## Searching crystals that contain zinc for a target band gap

Using r2SCAN in GPAW 26.7.0, we calculate the band gap of 11 crystals that contain zinc one by one until one reaches 1.90 eV, within 0.10 eV. All structures were first relaxed with PBE. Only then were the listed properties calculated, with a different method.

For all candidates the mean atomic mass is known beforehand. The table below gives it.

\begin{tabular}{lr}
\hline
candidate & mean atomic mass (u) \\
\hline
ZnAl2Se4 (spinel) & 62 \\
ZnHgTeSe (R3m) & 118 \\
ZnSe (P6\_422) & 72 \\
ZnCdGeSnO6 (R3) & 47 \\
ZnCdO2 (R3m) & 52 \\
ZnCdTe2 (P-4m2) & 108 \\
ZnGa4HgS8 (C2) & 57 \\
Zn3CdF8 (Pm-3m) & 38 \\
ZnBe3O4 (Amm2) & 20 \\
MgHfZn4 (F-43m) & 77 \\
HgZnTe2 (R3m) & 130 \\
\hline
\end{tabular}

Within crystals that contain zinc, the band gap has mostly been smaller where the mean atomic mass is higher, according to earlier results. This rule, limited to crystals that contain zinc, steers the choice of candidates.

1. For ZnCdTe2, the first candidate, the calculated band gap is 1.23 eV.
2. The value is too low. A lower mean atomic mass should help, so MgHfZn4 (77 u) is next. Its result is 0.00 eV.
3. The result for MgHfZn4 moved away from the target, against the rule of thumb, so the mean atomic mass is not all that counts. The search continues. Since the result lies below the target, we turn to a crystal with a lower mean atomic mass. This is Zn3CdF8, at 38 u, and it gives 3.72 eV.
4. A linear estimate through the last two results gives a mean atomic mass of about 57 u. Next is ZnGa4HgS8, with 57 u, the closest among the remaining candidates. The result is 2.06 eV.
5. A straight line through the last two results puts the target at a mean atomic mass of about 59 u. Of the candidates left, ZnAl2Se4 comes nearest (62 u), and it gives 1.98 eV.

This is close enough to 1.90 eV, so this crystal is the answer to the search.